Question: at which share of Ti replaced by Ta does the mean nearest-neighbour distance of Ti3NbO8 (C2/m) come to 1.9664 Å, within 0.0020 Å? I answer it with PBEsol calculations in VASP 6.6.1. Runs are possible at 0, 33.3, 66.7 and 100 % only.

The first run, at 100 %, gives 2.0101 Å. I started at one end of the available settings and the value was too high. Every remaining setting lies on one side. With 66.7 % the value is 2.0053 Å. Still short of the target. I move further, to 33.3 %: 1.9894 Å. Closer, not there yet. I continue to 0 % and get 1.9671 Å. This result is within the tolerance, so no further runs are needed.